**Locating a target formation energy within a set of crystals of four elements**

We sought which of 14 crystals of four elements has a formation energy of -2.490 eV/atom, within 0.100 eV/atom, calculating the formation energy one candidate at a time with PBEsol in GPAW 26.7.0. The table below gives the known mean atomic mass for all candidates.

```
candidate    structure  mean atomic mass (u)
HfTi2Pb3O9        Cmm2                 69.32
Cs2CdPbF6        Fm-3m                 69.94
Mo2Sn2N5F5          Pm                 42.45
Sr4Ca4Ge3Sn         Pm                 70.62
TaW2Mo3N6         P3m1                 76.71
Au2PTe3I2           Pm                132.69
NbWSi3Ge            Pm                 72.27
ZrZnCu2Se4       I-42m                 74.95
In3AsPN           P3m1                 77.39
Hf5W3Si6Ge2       Pmm2                109.86
BaHfIr6Si4      P6/mmm                131.79
Ti2Ta2Cu5Ag       P4mm                 88.32
GeSnSe2S2           C2                 68.90
Ti2NbCN2          Immm                 38.11
```

The choice among the candidates is guided by earlier results for crystals of four elements, in which a higher mean atomic mass mostly came with a higher formation energy. A first calculation for BaHfIr6Si4 gives -0.608 eV/atom. As the result is too high, HfTi2Pb3O9 was taken next because of its lower mean atomic mass, 69.32 u, and it gives -2.427 eV/atom. The search therefore ends with this crystal, which is the one that was sought.